At which pressure does Zn2Cd4TeS5 (P3m1) reach a mean nearest-neighbour distance of 2.4725 Å, within 0.0010 Å? I worked this out with PBE calculations in the unnamed code. Keep in mind that the calculations can only be done at 0, 0.5, 1 and 2 GPa.

At 0 GPa, the first result was 2.4867 Å. With the current value too high, and given that pressure usually brings the atoms closer together, the sensible next step was 0.5 GPa. It produced 2.4796 Å. The last two runs, joined by a straight line, point to roughly 1.00 GPa. I used 1 GPa, the closest available, and it gave 2.4728 Å. This lands close enough to the target of 2.4725 Å, and the search ended after three runs.

The table that follows lists the same runs again, in the order in which they were made.

| pressure (GPa) | mean nearest-neighbour distance (Å) |
|---|---|
| 0 | 2.4867 |
| 0.5 | 2.4796 |
| 1 | 2.4728 |